### Choice of the share of Nb replaced by V for a given lattice parameter a of Nb (bcc)

At which share of Nb replaced by V does the lattice parameter a of Nb (bcc) reach 3.3091 Å, within 0.0020 Å? We answer this with MACE-MPA-0 calculations in MACE. Only the settings 0, 3.12, 6.25 and 12.5 % can be used.

At 12.5 %, the first run gives 3.2821 Å.

The search started at an end of the range. That result is too low. The remaining settings all lie on one side. We run 3.12 % next and obtain 3.3092 Å. This is within the tolerance, so the search ends.